# Selecting the share of Se replaced by Bi for a given maximum gap near the Fermi level in WSeS (sheet)

The aim is to determine the share of Se replaced by Bi at which the maximum gap near the Fermi level of WSeS (sheet) reaches 1.1 eV to within 0.1 eV. The question is addressed through calculations with r2SCAN in VASP 6.6.1. Runs were possible at 0, 8.33, 14.29 and 25 % only, and the discussion below is confined to these settings.

The search begins at 8.33 %, where the result is 1.6 eV. The result is too high. Since one run alone does not indicate the direction in which to proceed, a further calculation follows at 25 %, which yields 1.1 eV. This lies within the tolerance, and the search therefore ends after two runs.